The band gap of LaLuTa2O8 (C2) as a function of biaxial strain in the (001) plane

At which biaxial strain in the (001) plane the band gap of LaLuTa2O8 (C2) reaches 4.24 eV, within 0.01 eV, is determined below by a series of PBE calculations in CP2K. The available runs are restricted to the settings -1, 0, +1 and +2 %.

At 0 %, the first run yields 4.13 eV.

The result lies below the target. To establish the direction, a second calculation is carried out at +2 %, which yields 4.24 eV. The value is within the tolerance of the target, so the search stops here, after two runs in total.